Here we want to know what biaxial strain in the (001) plane brings the volume per atom of FeNi (Cm) to 11.74 Å³, within a tolerance of 0.02 Å³. Each step is a calculation with MEAM using LAMMPS. Keep in mind that runs can only be done at the following settings: -2, -1, 0, +1 and +2 %.

To begin, a run at 0 % yields 11.52 Å³.
So far the value is too low. Since stretching a crystal usually gives it more volume, the next setting should lie on the side this points to, so we try +2 %. It gives 11.73 Å³.
That is within the tolerance, so +2 % is the answer, with 11.73 Å³ after two runs.